## On the thickness of a film with (110) faces required for a prescribed mean nearest-neighbour distance of SrS (rock salt)

This study seeks the thickness of a film with (110) faces that brings the mean nearest-neighbour distance of SrS (rock salt) to 2.958 Å, within 0.007 Å, by means of PBE calculations with GPAW. The available runs are restricted to settings of 4.2, 8.5, 12.7 and 16.9 Å.

We begin at 12.7 Å, which gives 2.936 Å. The first value is below the target, and a single point cannot show the trend. A run at 16.9 Å therefore follows, giving 2.960 Å. This value lies within the tolerance, and the search therefore ends after two runs.